Objective: the biaxial strain in the (001) plane at which LiInO2 (I4_1/amd) has a birefringence of -0.025, to within 0.002. Method: PBEsol as implemented in VASP. Calculations are available only at the following settings: -2.4, -1.2, 0 and +1.2 %.

The search starts at 0 %, giving -0.012.

Since the value is too high and its dependence on the setting is unknown, a second point at +1.2 % is calculated: -0.024. As this is within tolerance of the target value, no further runs are needed.